Band gap across crystals of four elements: locating a wanted value

Among 10 crystals of four elements, we want one with a band gap of 1.8 eV, give or take 0.1 eV. The calculations use TPSS in VASP and treat one candidate per run. The geometries used here come from an earlier relaxation with LDA. The following table gives the known mean atomic mass of each candidate.

| candidate | mean atomic mass (u) |
|---|---|
| GeBiSbS4 (I-4m2) | 76 |
| NbW2CN2 (P-6m2) | 83 |
| Al4InSbAs4 (Imm2) | 64 |
| Li2TiMoO6 (R-3) | 25 |
| TiSnPb2O6 (Pmm2) | 68 |
| ZrNbSiGe (Pmm2) | 71 |
| WSiGeO6 (P2) | 42 |
| Y6GaPbB2 (P4/mmm) | 83 |
| ScZnAlO4 (R3m) | 29 |
| Ba2TaSbO6 (Fm-3m) | 67 |

To choose the next candidate, the workflow relies on earlier results for crystals of four elements: in these, a higher mean atomic mass mostly comes with a smaller band gap.

1. Our first calculation, for WSiGeO6, gives a band gap of 0.8 eV.
2. That is too low, so the next candidate has a lower mean atomic mass: Li2TiMoO6, with 25 u. It gives 1.8 eV.

That settles it after two runs: this crystal is the one we were looking for.